Picking one of the films with (100) faces by its surface energy

The task was to find a crystal with a surface energy of 1.15 J/m², within 0.04 J/m², among 13 films with (100) faces. Calculations used MACE-MPA-0+D3(BJ) in MACE 0.3.16, one crystal after another.

Earlier work had computed the mean nearest-neighbour distance for all candidates. The values follow.

| candidate | crystal structure | film | mean nearest-neighbour distance (Å) |
|---|---|---|---|
| CdBiS2Br(100) | C2/m | 19.9 Å | 2.634 |
| TaAlO4(100) | C2/m | 17.4 Å | 1.870 |
| K2HgO2(100) | I4/mmm | 3.9 Å | 2.211 |
| ZrO2(100) | P4_2/nmc | 9.1 Å | 2.083 |
| GaIn2AsP2(100) | Imm2 | 6.2 Å | 2.429 |
| ScInO3(100) | C2/m | 11.5 Å | 2.069 |
| GaInTeS(100) | Pmn2_1 | 6.1 Å | 2.569 |
| In5AsP4(100) | Imm2 | 6.4 Å | 2.537 |
| LiGaO2(100) | Pna2_1 | 8.1 Å | 1.823 |
| Ca2PtO4(100) | Pbam | 11.4 Å | 2.113 |
| Ga2PN(100) | Pmn2_1 | 7.0 Å | 1.996 |
| Sr2ZrTiO6(100) | I4/m | 11.4 Å | 2.063 |
| HfTiO4(100) | C2/m | 15.4 Å | 1.947 |

We relied on a trend seen in films with (100) faces. Where the mean nearest-neighbour distance was larger, the surface energy was mostly lower. The next candidate was picked on that basis. A first calculation on GaIn2AsP2(100) gave a surface energy of 0.79 J/m². Below the target. A crystal with a smaller mean nearest-neighbour distance was needed. We took K2HgO2(100) (2.211 Å), which gave 0.47 J/m². The result for K2HgO2(100) moved away from the target. This went against the rule of thumb. So mean nearest-neighbour distance was not all that counted. The search went on. Since the value is too low, we choose LiGaO2(100), whose mean nearest-neighbour distance is smaller at 1.823 Å. The result is 1.52 J/m². A straight line through the last two results put the target at a mean nearest-neighbour distance of about 1.960 Å. Of the crystals left, HfTiO4(100) came nearest, with 1.947 Å. It gave 1.16 J/m². This was the crystal we were looking for. The search stopped.